**Searching crystals of three elements for the desired mean nearest-neighbour distance**

This section follows a search through 9 crystals of three elements for a mean nearest-neighbour distance of 2.07 Å, with a tolerance of 0.03 Å, where each candidate was calculated in turn with AM05 in VASP. Each candidate's mean atomic mass, available before the search, appears in the table below.

\begin{tabular}{lrr}
\hline
candidate & structure & mean atomic mass (u) \\
\hline
LaCrO3 & cubic perovskite & 47.8 \\
TiSiO4 & F-43m & 23.3 \\
Li2MgHg & P4/mmm & 59.7 \\
Ga2CdSe4 & I-4 & 81.1 \\
CoNi2Pd & F-43m & 70.7 \\
Hg2TeSe & P-4m2 & 151.9 \\
MnGaCo2 & Heusler & 60.6 \\
MgTiO3 & P4mm & 24.0 \\
BaZrO3 & cubic perovskite & 55.3 \\
\hline
\end{tabular}

Among crystals of three elements, a higher mean atomic mass has mostly gone along with a larger mean nearest-neighbour distance in earlier results, which served as a guide in this search.

TiSiO4 is taken first, and its mean nearest-neighbour distance comes to 1.66 Å.

The value is too low, which points to a crystal with a higher mean atomic mass, and MnGaCo2, whose mean atomic mass is 60.6 u, yields 2.44 Å.

A linear estimate based on the last two results suggests a mean atomic mass of about 42.9 u. The nearest remaining candidate is LaCrO3, at 47.8 u, with a result of 2.09 Å.

This is the crystal the search was looking for, so no further candidates were examined.